At which biaxial strain in the (001) plane does BaCaF4 (P4/mmm) have a mean nearest-neighbour distance of 2.5133 Å, within 0.0020 Å? Calculations with PBE in GPAW provide the answer. We cannot choose the setting freely, because runs are possible only at 0, +1, +2 and +3 %.

The first run, at 0 %, gives 2.4997 Å. Our current result is too low. We know from physics that stretching a crystal usually moves its atoms apart. This points to +1 % as the next setting, and the calculation gives 2.5133 Å. Since this lies within the tolerance, no further runs are needed. In total the search took two runs.